### Candidates for a given defect formation energy among magnesium vacancies

Among 14 magnesium vacancies, a crystal with a defect formation energy of 3.105 eV, within 0.300 eV, is sought. Candidates are calculated one after the other with MACE-MPA-0 in MACE 0.3.16. The following table lists the outward shift of the neighbours of the candidates, taken from earlier calculations.

```
candidate  crystal structure                                      defect  mean outward shift of neighbours (Å)
Mg2Au3                 P-3m1                Mg vacancy, cell of 29 atoms                                 −0.06
MgGaInO4                 R3m                Mg vacancy, cell of 27 atoms                                  0.15
Mg5CdO6                 C2/m  Mg vacancy (site 2 of 3), cell of 23 atoms                                  0.16
MgZn2Te3                  Cm  Mg vacancy (site 1 of 2), cell of 35 atoms                                 −0.21
MgZnSe2                 P3m1                Mg vacancy, cell of 35 atoms                                 −0.16
LiMgN                   Pnma                Mg vacancy, cell of 23 atoms                                  0.00
MgIn2O4               spinel                Mg vacancy, cell of 27 atoms                                  0.12
MgO2                    Pa-3                Mg vacancy, cell of 23 atoms                                  0.18
MgGa2O4               spinel                Mg vacancy, cell of 27 atoms                                  0.09
Mg4TeSe3                  Cm  Mg vacancy (site 1 of 4), cell of 31 atoms                                 −0.13
MgAlAg2              Heusler                Mg vacancy, cell of 31 atoms                                 −0.16
Mg4CdSe5                 R3m  Mg vacancy (site 3 of 4), cell of 29 atoms                                 −0.01
MgCdSn2O6                 R3                Mg vacancy, cell of 39 atoms                                  0.10
Mg4ZnCdO6               P2/m  Mg vacancy (site 2 of 2), cell of 23 atoms                                  0.16
```

In choosing candidates, use is made of earlier results for magnesium vacancies, in which a higher defect formation energy was mostly found where the outward shift of the neighbours was larger.

A first calculation was made for the Mg vacancy in Mg2Au3, giving 1.725 eV.

Since the result was too low, the Mg vacancy in LiMgN was chosen next for its larger outward shift of the neighbours of 0.00 Å. A value of 3.049 eV was obtained.

With this result, the crystal sought is identified, and the search is stopped.